### Screening of crystals of space group R-3m for Debye temperature

For 13 crystals of space group R-3m, the question is which one reaches a Debye temperature of 672.87 K within 20.00 K. One candidate after another is calculated with PBEsol, using Quantum ESPRESSO 7.5.

Listed below is the mean atomic mass of each candidate, known before the search.

```
candidate  mean atomic mass (u)
LiRhO2                    35.46
Sr2HN                     47.56
NaScO2                    24.99
CaPbF4                    53.88
KYS2                      48.03
ScZr2B6                   32.47
Zn3CdO4                   46.57
NaTaN2                    57.99
CsYTe2                   119.25
NaInO2                    42.45
LiInSe2                   69.93
NaTlO2                    64.84
NaSbSe2                   75.67
```

Earlier results for crystals of space group R-3m show that those with a higher mean atomic mass mostly have a lower Debye temperature, and this guides the choice.

1. The first candidate is LiRhO2, with a calculated Debye temperature of 450.24 K.
2. This is too low, so a crystal with a lower mean atomic mass comes next: NaScO2, whose mean atomic mass is 24.99 u. It gives 670.20 K.

The result matches the target of 672.87 K within the tolerance, so this is the crystal that was looked for.